PbTiO3 (P4mm): mean nearest-neighbour distance against biaxial strain in the (001) plane

We look for the biaxial strain in the (001) plane that brings the mean nearest-neighbour distance of PbTiO3 (P4mm) to 2.0003 Å. A deviation of 0.0020 Å is allowed. The method is PBEsol, in Quantum ESPRESSO. The choice of setting is limited to -2, -1, 0, +1 and +2 %.

We begin at 0 % and get 1.9910 Å. The value so far is too low. We know that stretching a crystal usually moves its atoms apart. So the next setting is +1 %. It gives 2.0017 Å. This is within the tolerance of the target value. We stop here after two runs.